We now use VASP and revTPSS to find out at what biaxial strain in the (010) plane the band gap of Si3Sn3N8 (Pm) comes to 1.531 eV, allowing a tolerance of 0.030 eV. Before these calculations, the crystal structures were relaxed with a different method, r2SCAN. You cannot pick any setting you like, though. A run can be carried out at -1.2, 0, +1.2 and +2.4 % only.

Our first calculation is at +1.2 %. The result is 1.362 eV. We are below the target, and we cannot tell from one result which way to go. A run at +2.4 % gives 1.148 eV. Using a linear estimate based on the last two runs, the target should lie at about +0.3 %. We try 0 %, the nearest available setting, which gives 1.532 eV. This lies within the tolerance, so the search is finished after three runs.